The mean nearest-neighbour distance of Na3BS3 (C2/c) depends on the share of S replaced by Se, and r2SCAN runs in VASP 6.6.1 are used to find where it reaches 2.271 Å, within 0.007 Å. The set of permitted settings is limited to 0, 33.3, 66.7, 83.3 and 100 %.

Starting at 83.3 %, the run returns 2.345 Å. With one result too high and no direction known, the next run goes to 33.3 %. It gives 2.271 Å. This value is close enough to the target, and the search stops here.